The aim is to find the pressure at which the volume per atom of Ga2S3 (R-3m) reaches 18.08 Å³, within 0.09 Å³. Calculations with rVV10 in the unnamed plane-wave code answer this. Calculations could be carried out at 0, 1.5, 3, 4.5 and 6 GPa and at no other settings.

Run one is at 3 GPa, with a result of 18.46 Å³. The result so far is too high. It is known that pressure lowers the volume per atom. The next run therefore uses 4.5 GPa. It gives 18.05 Å³. The tolerance is met, and the search stops after two runs. An interpolation between the runs places an exact value of 18.08 Å³ near 4.39 GPa.